# Locating the biaxial strain in the (11-20) plane that sets the maximum zone-centre phonon frequency without LO shift of SiC (wurtzite)

We sought the biaxial strain in the (11-20) plane at which the maximum zone-centre phonon frequency without LO shift of SiC (wurtzite) reaches 861.90 cm⁻¹, within 5.00 cm⁻¹, using MACE-MPA-0 calculations in MACE. The calculations are limited to -2, -1, 0, +1 and +2 %.

The starting point was 0 %, which gave 835.39 cm⁻¹. The value was too low, but one run cannot show the direction. We therefore ran a second calculation at +2 % and obtained 791.95 cm⁻¹. A linear estimate from the last two runs places the target near −1.2 %. We used the nearest available setting, −1 %, and obtained 859.31 cm⁻¹. This lies within the tolerance of the target value. No further runs are needed.

The table that follows reports each run in the order of calculation.

```
strain (%)  max. phonon at Γ, no LO shift (cm⁻¹)
0                                         835.39
2                                         791.95
−1                                        859.31
```